## Finding the strain along [100] under uniaxial stress that gives Rb2CaHfSe4 (C2/m) a target band gap

Using PBEsol in GPAW, the strain along [100] under uniaxial stress was adjusted from run to run to bring the band gap of Rb2CaHfSe4 (C2/m) to 0.862 eV, within 0.004 eV. The available settings are limited to 0, +1.2, +2.4 and +3.6 %.

The search begins at 0 %, which yields 0.891 eV.

The first run used a setting at one end of the available range, and its value was too high. Only settings on one side therefore remain, and the next is +1.2 %, which gives 0.862 eV. The value is accepted, being within the tolerance, and the search ends.